Using HSE06 in VASP 6.6.1, I look for the biaxial strain in the (0001) plane at which the band gap of Zn4S3O (P3m1) equals 2.129 eV, within 0.020 eV. I took crystal structures that had already been relaxed with PBEsol. Keep in mind that the calculations cover just -2, -1, 0, +1 and +2 %. Values in between were not computed.

At -1 %, the first result is 1.923 eV. The result falls short of the target, and a single run gives no direction. I therefore try -2 %, which yields 1.807 eV. According to a linear estimate from the last two runs, about +0.8 % should hit the target. The nearest available choice is +1 %. It yields 2.133 eV. Close enough: the search finishes here, after three runs in total.